## Worked example: searching crystals with the antifluorite structure for a given elastic constant C12

Suppose an elastic constant C12 of 83.2 GPa is required, within 3.0 GPa. Which of 9 crystals with the antifluorite structure provides it? We calculate candidates one at a time, using the unnamed plane-wave code with HSE06. For each candidate, the formation energy from earlier calculations is listed here.

```
candidate  formation energy (eV/atom)
Cd2Si                            0.21
In2Rh                           -0.45
Al2Co                           -0.08
Zn2Ge                            0.07
Mg2C                             0.21
Zn2Sn                            0.13
Be2C                            -0.32
Zn2Si                            0.12
In2Pd                           -0.54
```

Earlier results for crystals with the antifluorite structure show that those with a higher formation energy mostly have a lower elastic constant C12. This guides the choice of the next candidate.

The first candidate is Mg2C, whose elastic constant C12 comes out as -0.7 GPa. To bring the value up, the next candidate has a lower formation energy: In2Rh (-0.45 eV/atom). It returns 83.7 GPa. Here we have found the crystal in question, and no further run is needed.